Adjusting biaxial strain in the (001) plane to set the density of LiZnPS4 (I-4)

Objective: find the biaxial strain in the (001) plane at which the density of LiZnPS4 (I-4) reaches 2.589 g/cm³ within 0.004 g/cm³. Each run is a SevenNet-l3i5 calculation in SevenNet 0.13.0. Runs are available only at the following settings: -4.5, -3, -1.5 and 0 %.

First run: setting 0 %, result 2.500 g/cm³. As stretching a crystal usually lowers its density, a value that is too low indicates on which side to continue. The next run uses -1.5 % and yields 2.527 g/cm³. A straight line through the two most recent results crosses the target at approximately -4.9 %. Calculated at -4.5 %: 2.590 g/cm³. This is within the tolerance, and the search ends.

Each run described above appears below, ordered by time of execution.

```json
[
  {"strain (%)": 0, "density (g/cm³)": 2.500},
  {"strain (%)": -1.5, "density (g/cm³)": 2.527},
  {"strain (%)": -4.5, "density (g/cm³)": 2.590}
]
```